Setting the ionisation energy of As2Te3 (single layer) by varying the biaxial strain in its plane

Our question concerns As2Te3 (single layer): which biaxial strain in its plane yields an ionisation energy of 4.86 eV within 0.01 eV? We proceed by running PBEsol calculations in GPAW. Calculations are available only at -0.8, 0, +0.8 and +1.6 %, so the answer has to be one of these settings.

We begin at 0 % and obtain 4.71 eV. This is too low, and a single run does not tell us which way to move, so a second run is made at +1.6 %. It gives 4.86 eV. This is within the tolerance, so the search ends here.